Identification among crystals that contain silicon of a crystal with a given refractive index at 589 nm

This entry records the search for a crystal, among 10 crystals that contain silicon, with a refractive index at 589 nm of 5.61, within 0.09. The refractive index at 589 nm is calculated with PBEsol in VASP, one candidate at a time. Previous calculations give the following values of the band gap for the candidates.

```json
[
  {"candidate": "SiPb6O8", "structure": "F-43m", "band gap (eV)": 2.10},
  {"candidate": "WSi2", "structure": "P6_222", "band gap (eV)": 0.00},
  {"candidate": "CdCu2SiTe4", "structure": "Aem2", "band gap (eV)": 0.21},
  {"candidate": "CuSiSbS", "structure": "R3m", "band gap (eV)": 0.16},
  {"candidate": "W2Mo4Si3", "structure": "C2", "band gap (eV)": 0.00},
  {"candidate": "SiSnAs2", "structure": "I-42d", "band gap (eV)": 0.00},
  {"candidate": "Zn4SiGeO8", "structure": "I-4", "band gap (eV)": 2.29},
  {"candidate": "Nb3Si", "structure": "Pm-3n", "band gap (eV)": 0.00},
  {"candidate": "Si3Sn3P8", "structure": "Pm", "band gap (eV)": 0.00},
  {"candidate": "SiN2", "structure": "Pa-3", "band gap (eV)": 5.09}
]
```

Previous results for crystals that contain silicon suggest that the refractive index at 589 nm is mostly lower when the band gap is larger, and the candidates are chosen accordingly.

SiN2 is taken as the starting candidate, and its refractive index at 589 nm is found to be 2.42.

Too low. The search turns to CuSiSbS, whose band gap of 0.16 eV is smaller, and finds 4.21.

With the value too low, WSi2 is chosen next for its smaller band gap of 0.00 eV. The calculation returns 5.56.

This crystal therefore meets the target of 5.61 within the tolerance and is the one sought.